The aim is a mean nearest-neighbour distance of 2.326 Å (tolerance 0.002 Å) for AgGaS2 (I-42d), to be reached by adjusting the thickness of a film with (110) faces. All runs are carried out with SevenNet at the SevenNet-0 level. No settings other than 4, 6, 8 and 10 Å are available for runs.

The initial run is carried out at 6 Å and gives 2.310 Å. As the result is too low and a single run does not indicate the direction, a second calculation is performed at 10 Å, yielding 2.335 Å.

As the target is enclosed by the runs at 6 Å and 10 Å, the intermediate setting 8 Å is chosen. It gives 2.325 Å. The target of 2.326 Å is thus reached within the tolerance, and the search ends here.